The mean nearest-neighbour distance of NaLiMo2O4 (C2/m) should come to 2.084 Å, within 0.001 Å. The question is which biaxial strain in the (100) plane achieves this, and PBEsol calculations in VASP settle it. The calculations could be run only at -1.6, -0.8, 0, +0.8 and +1.6 %.

A first run at +0.8 % returns 2.094 Å. The value stands too high at this point. Because stretching a crystal usually moves its atoms apart, the right move is clear. The search goes to -0.8 %. There it finds 2.085 Å. The value falls within the tolerance. With two runs, the search is complete.